You wanted to know what biaxial strain in its plane brings the ionisation energy of GeSe (single layer) to 4.46 eV, give or take 0.03 eV. I ran MS2 calculations in GPAW to find out. The crystal structures themselves come from an earlier relaxation with PBEsol. The set-up only allows runs at 0, +0.75, +1.5 and +3 %, so I can't check any intermediate values.

The first run, at 0 %, gave 4.31 eV. The first run used a setting at one end of the range, and its result was too low. That leaves only the settings on one side, so I tried +0.75 % next, which gave 4.44 eV. That falls within the tolerance, so no further runs were needed.